### Search over biaxial strain in the (100) plane for a target in-plane stress of Al3CoNi (Imm2)

The aim was to find the biaxial strain in the (100) plane at which the in-plane stress of Al3CoNi (Imm2) reached -1.5 GPa, within 0.3 GPa. This was answered with PBEsol calculations in VASP 6.6.1. No runs were possible between or beyond the listed settings, which were -1, -0.5, +0.5 and +1 %.

At +0.5 %, the first run gave 1.3 GPa. Because more stretching needs more tensile stress and the value so far was too high, the setting -0.5 % was tried next. It gave -1.3 GPa. The value lay within the tolerance, which ended the search.